For Ti2MoN3 (P-3m1), we search for the pressure at which the mean nearest-neighbour distance equals 2.1193 Å within 0.0007 Å. All runs use SevenNet-0 in SevenNet. Only 0, 1.5, 3 and 4.5 GPa are available as settings for the runs.

We start at 0 GPa and obtain 2.1278 Å. We know that pressure usually brings the atoms closer together. With the current value too high, this points to 1.5 GPa, which yields 2.1242 Å.

Through the last two results, a straight line hits the target near 3.5 GPa. At 3 GPa, the nearest setting we can use, we get 2.1208 Å. We continue in the same direction to 4.5 GPa and get 2.1175 Å. The search ends without a match. Settings 3 GPa and 4.5 GPa lie next to each other and enclose the target 2.1193 Å, yet both miss the tolerance. We report 3 GPa as the closest, at 2.1208 Å, and estimate by linear interpolation that the target corresponds to about 3.7 GPa.